Adjustment of pressure to reach the required minimum direct gap of Ba2TiSnO6 (P4/mmm)

Objective: find the pressure at which the minimum direct gap of Ba2TiSnO6 (P4/mmm) reaches 2.591 eV, within 0.008 eV. Method: r2SCAN+rVV10 calculations in VASP 6.6.1. The geometries used here come from an earlier relaxation with PBE. Only the settings 0, 4, 8 and 16 GPa can be run.

The search starts at 0 GPa, which gives 2.425 eV. First run at an extreme setting: value too low. Remaining settings are all on one side. Next run: 8 GPa, result 2.521 eV. Drawing a straight line through the last two points puts the target near 13.8 GPa. The run at 16 GPa, the closest available setting, gives 2.594 eV. The target of 2.591 eV is met within tolerance, and the search stops here.